## Searching among crystals of space group I4mm for a crystal with a chosen Debye temperature

Using the unnamed code with PBEsol, the workflow calculates the Debye temperature of 11 crystals of space group I4mm one by one until it finds a value of 460 K, within 20 K. Earlier calculations already provide the mean nearest-neighbour distance for every candidate, and these values are collected in the following table.

```
candidate     mean nearest-neighbour distance (Å)
Nb2V2Si4As3P                               2.5284
Ti2VC2N                                    2.0848
BaZn3Ga                                    2.7645
HfTaNbN3                                   2.1735
BaGa3Cu                                    2.6833
SrMg2InSn                                  2.9963
Ta2V2Si4As3P                               2.5276
HfTi2C2N                                   2.1122
BaSr3Sb2O                                  2.8844
Zr4Ti4CuAg3                                2.7969
BaCuSn3                                    2.8187
```

Earlier results for crystals of space group I4mm indicate that a larger mean nearest-neighbour distance mostly goes with a lower Debye temperature, and the workflow uses this to choose among the candidates.

The first candidate is BaSr3Sb2O, whose Debye temperature comes out as 238 K.

Since the result lies below the target, a crystal with a smaller mean nearest-neighbour distance is taken next: Nb2V2Si4As3P, at 2.5284 Å, which gives 568 K.

A linear estimate based on the last two results points to a mean nearest-neighbour distance of about 2.6449 Å, so BaGa3Cu, whose mean nearest-neighbour distance of 2.6833 Å is nearest among those left, is calculated next. It gives 274 K.

With the results in hand, the search comes to an end without a crystal that fits. Both the guiding rule and the values so far indicate a mean nearest-neighbour distance between 2.5284 Å and 2.6833 Å for the wanted crystal, but the untried candidates all fall outside that range. The best approach to 460 K was Nb2V2Si4As3P's, at 568 K.